We want the lattice parameter a of HfC (zinc blende) at 5.1139 Å, within 0.0040 Å. Calculations with PBE in CP2K tell us which share of Hf replaced by Sn achieves this. The answer has to come from a fixed set of settings, because runs are possible only at 0, 25, 50, 75 and 100 %.

At 0 %, our first run yields 5.0271 Å. Our first choice is the setting at one end of the range, and the result is too low. Only one side is left to search. We continue with 25 %, which gives 5.0612 Å.

We fit a straight line to the last two runs and read off about 64 %. The run at 75 %, nearest to that, gives 5.1059 Å. The value approaches the target but does not reach it. At 100 %, further along, we get 5.1155 Å. This is within the tolerance, so the search stops here.